Goal: a mean nearest-neighbour distance of 2.42 Å, within 0.03 Å. Candidates: 9 crystals of space group P31m. Method: r2SCAN in the unnamed plane-wave code, one candidate per run.

The mean atomic mass is already known for each candidate. The table lists it.

```
candidate   mean atomic mass (u)
Si6Ge5C                     45.3
AlGa5N6                     38.3
Sc3AlIn2N6                  39.6
Zr2TiZn3N6                  42.5
In6SbAs2P3                  87.8
AlGa2Ag3S6                  56.9
Mg5CdTe6                    83.3
K3As5O9                     37.4
Si6Ge5Sn                    54.2
```

Among crystals of space group P31m, earlier results link mean atomic mass and mean nearest-neighbour distance: those with a higher mean atomic mass mostly have a larger mean nearest-neighbour distance. This helps us pick. First candidate: Sc3AlIn2N6. Result: 2.02 Å. This is too low. So the next crystal should have a higher mean atomic mass. We take Si6Ge5Sn, with mean atomic mass 54.2 u. It gives 2.40 Å. The result is within the tolerance of the target. We have found the crystal.